The task in this exercise is to find the biaxial strain in the (010) plane that brings the volume per atom of W2MoSi6 (C222) to 12.91 Å³, to within 0.03 Å³, using LDA as implemented in VASP 6.6.1. Calculations are available only at the following settings: -3.6, -2.4, -1.2 and 0 %.

At 0 %, the first result is 13.16 Å³. So far the result is too high. We know that stretching a crystal usually gives it more volume. Following that, the next run uses -2.4 % and yields 12.72 Å³. Next, a straight line through the two latest points suggests about -1.4 %. The nearest available choice, -1.2 %, yields 12.93 Å³. Here the result meets the target within the tolerance, and the search is complete after three runs.